At which pressure does Co (hcp) reach a lattice parameter a of 2.4383 Å, within 0.0020 Å? We settle this with PBEsol calculations done in Quantum ESPRESSO 7.5. The calculations can be done at 0, 2.5, 5, 7.5 and 10 GPa and at no other settings.

The search begins at 2.5 GPa, with a result of 2.4467 Å.

Our current value was too high. Physics helps here: pressure usually shortens the lattice parameters. That fixes the side of the next setting, 7.5 GPa, and the run there gave 2.4312 Å.

From a linear estimate through the last two points, the target lies near 5.2 GPa. We ran the closest available setting, 5 GPa, and obtained 2.4392 Å.

The value is within the tolerance, and we stopped the search at this point, after three runs in total.